Among 10 crystals of three elements, we look for one with a Fermi velocity of 1.758 ×10⁵ m/s, to within 0.200 ×10⁵ m/s. Each candidate is calculated in turn with PBEsol, using GPAW 26.7.0. For each candidate the mean nearest-neighbour distance is known from earlier calculations, and the values are as follows.

```
candidate              mean nearest-neighbour distance (Å)
Ta2FeRu (P4/mmm)                                      2.66
LuInAg2 (Heusler)                                     2.94
MgZrAs2 (R-3m)                                        2.72
FeCo2Pd (P2/m)                                        2.55
CoNi2Rh (Heusler)                                     2.47
TiAl2W (I4/mmm)                                       2.73
GaCuTe2 (R3m)                                         2.55
InCuAu (half-Heusler)                                 2.68
PdPtSi (half-Heusler)                                 2.53
Co2IN (P-4m2)                                         2.02
```

Among crystals of three elements, a larger mean nearest-neighbour distance has mostly gone with a higher Fermi velocity in earlier results. We use this to decide which candidate to try.

The first candidate is MgZrAs2, and its Fermi velocity comes out as 6.264 ×10⁵ m/s. That is too high, so we turn to a crystal with a smaller mean nearest-neighbour distance: CoNi2Rh, whose mean nearest-neighbour distance is 2.47 Å. It gives 1.803 ×10⁵ m/s. So this is the crystal in question, and no further candidates need to be checked.